The question is which of 14 crystals that contain copper has a density of 10.8 g/cm³, within 0.3 g/cm³. The density is calculated with RPBE in SIESTA, for one candidate at a time. The following table gives the mean atomic mass of every candidate. This property is known in advance.

```
candidate	structure	mean atomic mass (u)
TaNbCu2O6	R3	49.69
CuAuSn8	C222	121.02
Hf2Cu	cubic Laves	140.18
TiCuIrW	P4mm	121.87
CuAg2Sn	Pmmn	99.50
BaGa4Cu3	P4/mmm	75.86
InCuAu	P3m1	125.11
AlCuO2	R-3m	30.63
Rb4CuSbBr3	P-6m2	85.21
ScCu	CsCl type	54.25
TaCu	CsCl type	122.25
CuO	P4_2/mmc	39.77
VAlCu4O8	P2/m	32.86
GaCuSeS	Cc	61.08
```

Earlier results for crystals that contain copper show that those with a higher mean atomic mass mostly have a higher density. This guides the choice.

The first calculation is for Rb4CuSbBr3. Its density is 2.8 g/cm³.

The result is too low. The next candidate is Hf2Cu, with a higher mean atomic mass of 140.18 u. It gives 10.8 g/cm³.

This crystal is the one sought. The search took two runs.